### Screening molybdenum-doped crystals that contain nitrogen for a target change in volume per atom

The goal is a change in volume per atom of -0.24 %, within 0.04 %. We test 11 molybdenum-doped crystals that contain nitrogen one by one, using r2SCAN in the unnamed plane-wave code. Known values of distance to the site's neighbours from earlier calculations:

```
candidate  crystal structure                      defect  mean distance to neighbours (Å)
Ta4NbN5                P-6m2  Mo-doped, cell of 40 atoms                             2.22
TaNb5N6                   Cm  Mo-doped, cell of 36 atoms                             2.19
TaNb2N3                   Cm  Mo-doped, cell of 36 atoms                             2.22
Zr3HfCN3                Pmmm  Mo-doped, cell of 32 atoms                             2.34
ZrHfTi2N4               C2/m  Mo-doped, cell of 32 atoms                             2.24
Hf2CN                   C2/m  Mo-doped, cell of 32 atoms                             2.32
Ti2N                I4_1/amd  Mo-doped, cell of 30 atoms                             2.11
ZrTi4N5                 C2/m  Mo-doped, cell of 30 atoms                             2.21
V2N3                   P-3m1  Mo-doped, cell of 35 atoms                             2.07
Ta3NbN4O4                 Cm  Mo-doped, cell of 48 atoms                             2.03
Mg2TaN3                 C2/m  Mo-doped, cell of 36 atoms                             2.11
```

The choice follows a trend from earlier results for molybdenum-doped crystals that contain nitrogen: where the distance to the site's neighbours is larger, the change in volume per atom is mostly smaller.

A first calculation, for Mo-doped Ta4NbN5, gives -0.40 %. Below the target, the search moves to a smaller distance to the site's neighbours and takes Mo-doped TaNb5N6 (2.19 Å). This gives -0.34 %. Since the value is too low, we try Mo-doped Ti2N. Its distance to the site's neighbours of 2.11 Å is smaller. The result is -0.24 %. This crystal matches the target of -0.24 %. No further candidates are needed.